# Screening crystals of space group C222 for a given degree of spin polarisation near the Fermi level

The aim is to find, among 8 crystals of space group C222, a crystal whose degree of spin polarisation near the Fermi level is 15 % to within 2 %. The degree of spin polarisation near the Fermi level was computed with PBE in VASP, one candidate at a time.

The mean atomic mass of every candidate is known in advance and is listed below.

| candidate | mean atomic mass (u) |
|---|---|
| Hf2CoPd3Si4 | 84.8 |
| TiCr2Ga6 | 63.4 |
| HfV2O6 | 41.8 |
| Hf2CoPt3Si4 | 111.3 |
| Nb2MnSi6 | 45.5 |
| ZnFeSn8 | 107.1 |
| TiCr2Ge6 | 65.3 |
| Cr2MoSn6 | 101.4 |

Among crystals of space group C222, a higher mean atomic mass mostly goes with a lower degree of spin polarisation near the Fermi level, according to earlier results. This guides which candidate to try next.

Starting with Cr2MoSn6, we obtain a degree of spin polarisation near the Fermi level of 29 %. This is above the target, so we turned to Hf2CoPt3Si4, whose mean atomic mass of 111.3 u is higher. Its result is 14 %. This crystal is the one we were looking for, and the search ends here.